Bulk modulus of Nb (bcc) as a function of share of Nb replaced by W

The task for Nb (bcc) is to find the share of Nb replaced by W that brings its bulk modulus to 218.11 GPa, within 7.00 GPa, using PBEsol calculations in VASP. Of all possible settings, only 0, 25, 50, 75 and 100 % can be used in a run.

The search starts at 50 %, which gives 251.36 GPa. Above target so far. To find out which way to go, the next run is at 25 % and gives 215.89 GPa. That is within tolerance, so the search stops here.